I need the pressure at which ZnAlGaSe4 (I-4) has a density of 5.002 g/cm³, with a tolerance of 0.010 g/cm³. To find it I ran LDA calculations in CP2K 2026.2 at several settings. The settings open to me are 0, 0.5, 1 and 2 GPa. Nothing in between can be run.

The first run, at 0 GPa, gives 4.947 g/cm³. The value so far is too low. Since pressure raises the density, I moved to 1 GPa, which gave 5.048 g/cm³. A straight line through the last two runs reaches the target at about 0.54 GPa. The nearest available setting is 0.5 GPa, which gives 4.998 g/cm³. The result is within tolerance of the target, so no further runs are needed. Total: three runs.